The task is to find the biaxial strain in the (0001) plane at which Al4C3 (R-3m) has a minimum direct gap of 1.905 eV, within 0.009 eV, using PBE in VASP. Calculations are available only at 0, +1.5, +3 and +4.5 %.

The first run, at 0 %, gives 2.000 eV. At the first setting, which lies at one end of those available, the value is too high. It follows that the next candidate is +1.5 %. This run gives 1.969 eV. A linear estimate from the last two runs puts the target near +4.6 %. The closest available setting is +4.5 %, which gives 1.818 eV. By a straight line through the last two points the target lies at about +2.8 %. The run at +3 %, nearest to it, gives 1.907 eV. The search therefore ends, since the result is within the tolerance.